Among 15 crystals that contain barium, one was sought whose formation energy came to -2.8227 eV/atom, to within 0.1000 eV/atom. The candidates were calculated one by one with r2SCAN, using VASP 6.6.1.

The volume per atom of each candidate was known from earlier calculations and is listed in the following table.

| candidate | structure | volume per atom (Å³) |
|---|---|---|
| Ba2TaRuO6 | Fm-3m | 13.370 |
| Ba2Cu2CS | P-6m2 | 20.746 |
| Ba2TaBiO6 | P2_1/c | 15.740 |
| Ba4Bi3 | I-43d | 43.372 |
| BaSb2 | P6/mmm | 36.642 |
| Ba2TaSnO6 | Fm-3m | 15.053 |
| BaSrHf2O6 | Fm-3m | 14.144 |
| Ba2MnCoO6 | P-3m1 | 13.384 |
| Ba4ZrTiSn2O12 | I4/mmm | 13.956 |
| Ba2CuS3 | P-6 | 34.648 |
| BaNaHfBiO6 | F-43m | 14.214 |
| BaLi2 | P6/mmm | 38.345 |
| Ba2TiSnO6 | P4/mmm | 13.457 |
| Ba2NbAlO6 | Fm-3m | 12.669 |
| BaSr3Ni4O8 | Imm2 | 14.378 |

The selection was guided by earlier results for crystals that contain barium, in which the formation energy was mostly higher where the volume per atom was larger. The first candidate was BaLi2, whose formation energy came out at 0.0501 eV/atom. As the value was above the target, Ba2NbAlO6 was calculated next, having a smaller volume per atom, 12.669 Å³. It gave -3.2836 eV/atom. A straight line through the last two results put the target at a volume per atom of about 16.219 Å³. Of the candidates left, Ba2TaBiO6 came nearest, at 15.740 Å³, and it gave -2.6776 eV/atom. A linear estimate from the last two results placed the target near a volume per atom of 15.005 Å³. The closest remaining candidate was Ba2TaSnO6, with 15.053 Å³, which gave -2.8035 eV/atom. With this, the crystal in question had been found, and the search concluded.